The question is which of 13 crystals with the zinc-blende structure has a mean nearest-neighbour distance of 1.912 Å, within 0.050 Å. It is answered by calculating the mean nearest-neighbour distance of the candidates one by one, with PET-OMAD-S in UPET. For all candidates, the mean atomic mass is known in advance. It is given in the table below.

```
candidate  mean atomic mass (u)
AlN                       20.49
BSb                       66.28
MoN                       54.98
HfN                       96.25
GaSb                      95.74
BN                        12.41
AlSb                      74.37
BeO                       12.51
LaAs                     106.92
InSb                     118.29
MoC                       53.98
GaSi                      48.90
PbSe                     143.09
```

For crystals with the zinc-blende structure, the mean atomic mass and the mean nearest-neighbour distance have mostly risen together in earlier results: a higher mean atomic mass went with a larger mean nearest-neighbour distance. The next candidate is chosen on this basis.

The first candidate is BeO, for which a mean nearest-neighbour distance of 1.646 Å is obtained. A higher mean atomic mass should bring the value up, so GaSi is chosen, with 48.90 u. Its result is 2.415 Å. From the last two results, a straight line suggests a mean atomic mass of about 25.10 u. The candidate closest to this is AlN, with 20.49 u, and a value of 1.896 Å is found. This result lies within the tolerance, and the search among the crystals is stopped here after three runs.